Searching among crystals that contain bismuth for a wanted mean nearest-neighbour distance

My aim was to find a crystal among 16 crystals that contain bismuth with a mean nearest-neighbour distance of 2.1344 Å, allowing a deviation of 0.0400 Å. Each candidate was calculated separately with MACE-MPA-0+D3(BJ) in MACE.

I started from the known mean atomic mass of the candidates, listed below.

| candidate | mean atomic mass (u) |
|---|---|
| Zn3Bi2S2Cl8 (C2/m) | 64.12 |
| NaBiO3 (R3c) | 55.99 |
| Cs3BiCl6 (Fm-3m) | 82.04 |
| Bi2S2O (P4/nmm) | 99.62 |
| NbSi2BiO8 (I-4m2) | 40.50 |
| GeSnBi4Se8 (Cm) | 118.50 |
| Bi2Sb2Te3Se3 (R3m) | 128.12 |
| InBiSe3 (R3m) | 112.14 |
| Bi2Se3 (R-3m) | 130.97 |
| CdBi2O6 (Pmn2_1) | 69.60 |
| BiI (C2/m) | 167.94 |
| MnBi2Te4 (R-3m) | 140.47 |
| Bi2IBr (C2/m) | 156.19 |
| LiInBi7SbTe14 (Pm) | 145.53 |
| LuNiBi (half-Heusler) | 147.55 |
| Bi2TeSe (P3m1) | 156.13 |

For crystals that contain bismuth, earlier results suggest that the mean nearest-neighbour distance is mostly larger when the mean atomic mass is higher. I used this rule to pick candidates.

I started with Cs3BiCl6, which gave 3.0474 Å. Since the result was above the target, I moved to a lower mean atomic mass and tried NbSi2BiO8 (40.50 u), which gave 1.7466 Å. A linear estimate from the last two results pointed to a mean atomic mass of about 52.88 u. I picked NaBiO3, with 55.99 u, as the closest remaining crystal and obtained 2.1436 Å. So this is the crystal I was searching for, and I stopped at this point.